The target is a formation energy of -1.56 eV/atom, with a tolerance of 0.07 eV/atom, and the candidates are 11 crystals of three elements. Their formation energy is calculated individually with PBE+U in VASP. Known values of the mean atomic mass for the candidates are as follows.

| candidate | mean atomic mass (u) |
|---|---|
| CrCdF5 (C2/c) | 37.1 |
| EuIr4P4 (P4_2/nmc) | 116.1 |
| EuPt2Bi2 (P4/nmm) | 192.0 |
| Na4Mn2O5 (Fddd) | 25.6 |
| Eu3Zn3Sb4 (I-43d) | 113.9 |
| NaFeO2 (P4_12_12) | 27.7 |
| Mn2Cd4O7 (Cmce) | 51.7 |
| Cr2SO6 (P4_2/mnm) | 25.8 |
| V3Sn2O9 (Cc) | 38.2 |
| Na8MnO6 (P6_3cm) | 22.3 |
| Gd2Ni5Si4 (C2/m) | 65.5 |

Within crystals of three elements, those with a higher mean atomic mass have in earlier results mostly shown a higher formation energy. The next candidate is chosen with this in mind.

Eu3Zn3Sb4 is calculated first and gives -0.64 eV/atom.

Since the value is too high, the search moves to a lower mean atomic mass and takes Mn2Cd4O7 (51.7 u), which yields -1.52 eV/atom.

This is the crystal that was looked for, and the search stops here.